Which of 9 crystals that contain manganese has a degree of spin polarisation near the Fermi level of 41.3 %, within 2.0 %? The degree of spin polarisation near the Fermi level is calculated for one candidate at a time with PBE+D2 in Quantum ESPRESSO. All calculations start from structures relaxed with PBE. For all candidates the mean atomic mass is known in advance.

| candidate | mean atomic mass (u) |
|---|---|
| MnNi2Sb (Heusler) | 73.5 |
| MnSi (P2_13) | 41.5 |
| MnPd2Sb (Heusler) | 97.4 |
| MnCoNiPd (Pmmm) | 69.7 |
| MnCo7 (Cmm2) | 58.4 |
| MnSi (zinc blende) | 41.5 |
| CaMnSi (P4/nmm) | 41.0 |
| Ti2MnFe (P4/mmm) | 51.6 |
| LiMnC2O6 (R32) | 18.2 |

In crystals that contain manganese, mean atomic mass and degree of spin polarisation near the Fermi level mostly move in opposite directions, according to earlier results. So a higher mean atomic mass points to a lower degree of spin polarisation near the Fermi level. This guides the choice.

The search starts with MnNi2Sb. The result is 10.9 %. The result is below the target, so a crystal with a lower mean atomic mass comes next. This is Ti2MnFe, with 51.6 u. Its result is 45.7 %. The linear estimate from the last two results is a mean atomic mass of about 54.4 u. Among the remaining candidates, MnCo7 is nearest, with 58.4 u. The result is 41.2 %. Its value meets the target of 41.3 %. This is the crystal that was looked for.